For Ga2In2AsP3 (Pmm2), we search for the share of As replaced by Sb that gives a volume per atom of 24.60 Å³, within 0.07 Å³. Each run uses PBEsol in VASP. The workflow accepts only 0, 33.3, 66.7 and 100 % as settings, so the answer has to come from this list.

Our first run uses 33.3 % and returns 23.71 Å³. Since the value is too low and one point gives no direction, we add a run at 66.7 %, which yields 24.15 Å³. Since the last step helps but is too small, we go on to 100 % and obtain 24.63 Å³. The result falls within the tolerance, and we stop after three runs. Between the runs, an interpolation puts exactly 24.60 Å³ at about 97.9 %.

The table below lists every run described above, in the order we made them.

<table>
<tr><th>share replaced (%)</th><th>volume per atom (Å³)</th></tr>
<tr><td>33.3</td><td>23.71</td></tr>
<tr><td>66.7</td><td>24.15</td></tr>
<tr><td>100</td><td>24.63</td></tr>
</table>